# A wanted volume per atom for Zr2Ni (I4/mcm) by adjusting the biaxial strain in the (100) plane

Calculations with EAM in LAMMPS are used to find the biaxial strain in the (100) plane at which the volume per atom of Zr2Ni (I4/mcm) equals 17.94 Å³ within 0.02 Å³. Runs are restricted to -1.5, 0, +1.5 and +3 %, and the search is confined to these settings.

A first run at 0 % yields 17.78 Å³.
It is known that stretching a crystal usually gives it more volume. Because the current value is too low, the next run used +3 % and obtained 18.10 Å³.
A straight line through the last two runs reaches the target at about +1.5 %. The nearest available setting, +1.5 %, gives 17.93 Å³.
Since the result is within the tolerance, the search ends.